To find the strain along [001] under uniaxial stress that brings the density of Ta2NbN3 (Imm2) to 12.312 g/cm³ (tolerance 0.010 g/cm³), we ran a series of PET-OMat-S calculations in UPET. Within this study, runs can be made at 0, +1.2, +2.4 and +3.6 % and at no other setting.

At +1.2 %, the initial calculation yields 12.402 g/cm³. At this stage the result was too high. It is known that stretching a crystal usually lowers its density, so +3.6 % was chosen next, giving 12.225 g/cm³. The linear estimate from the last two runs is about +2.4 %. Choosing the nearest setting, +2.4 %, gives 12.314 g/cm³. No further settings were tried, as this value falls within the tolerance. The search thus required three runs.